This part of the data set looks for a crystal among 8 crystals that contain cadmium whose maximum zone-centre phonon frequency without LO shift is 237.79 cm⁻¹, to within 10.00 cm⁻¹. Candidates are calculated one after the other with PBE in VASP. The following table lists the candidates together with their volume per atom, which earlier calculations had already provided.

```
candidate        volume per atom (Å³)
MgCd3Te4 (Amm2)                35.787
CdGeBiN (P3m1)                 24.256
ZnCdHg2S4 (Cm)                 24.907
CdPbS2 (R3m)                   30.789
Cd2AsF (P-6m2)                 23.720
Al2CdS4 (I-4)                  23.257
MgCd4Se5 (R3m)                 29.225
ZnCdO2 (R3m)                   14.607
```

In earlier results for crystals that contain cadmium, a lower maximum zone-centre phonon frequency without LO shift mostly appears together with a larger volume per atom, and the search used this relation to decide which candidates to calculate.

Calculating CdGeBiN first yields a maximum zone-centre phonon frequency without LO shift of 593.18 cm⁻¹.

Since the value lies above the target, the search moves to a larger volume per atom and takes MgCd3Te4 (35.787 Å³), which yields 239.74 cm⁻¹.

With this the search ended, since this crystal meets the target of 237.79 cm⁻¹, after two runs in total.